The task is to find, among 9 phosphorus-doped crystals, one with a substitution energy of 1.84 eV to within 0.07 eV. Candidates are calculated one by one with r2SCAN in VASP 6.6.1. The table below lists the change in volume per atom for each candidate, taken from earlier calculations.

| candidate | crystal structure | defect | change in volume (%) |
|---|---|---|---|
| Cd3Hg3Te4S2 | Pm | P-doped, cell of 24 atoms | -3.2 |
| Si3Ge2 | Cm | P-doped, cell of 30 atoms | -0.6 |
| Sn2TeS | R-3m | P-doped, cell of 28 atoms | -0.9 |
| SrBi2O6 | P-31m | P-doped, cell of 27 atoms | 6.2 |
| Mg2Zn2Se3S | P3m1 | P-doped, cell of 32 atoms | 0.6 |
| HfMoCN | P3m1 | P-doped, cell of 36 atoms | 2.9 |
| ZrHfCN | R3m | P-doped, cell of 28 atoms | 3.1 |
| TaGe2B | P3m1 | P-doped, cell of 36 atoms | -0.5 |
| Cu2S | Cmcm | P-doped, cell of 24 atoms | -0.3 |

In earlier results for phosphorus-doped crystals, those with a larger change in volume per atom have mostly shown a higher substitution energy. The search makes use of this.

The first candidate is P-doped Si3Ge2, with a substitution energy of 0.51 eV. The result falls short of the target. The next candidate is therefore P-doped ZrHfCN, whose change in volume per atom is larger at 3.1 %, and it yields 1.38 eV. A linear estimate from the last two results places the target near a change in volume per atom of 5.1 %. The closest remaining candidate is P-doped SrBi2O6, at 6.2 %, which yields 1.89 eV. This crystal meets the target within the tolerance and is the one sought, found after three runs.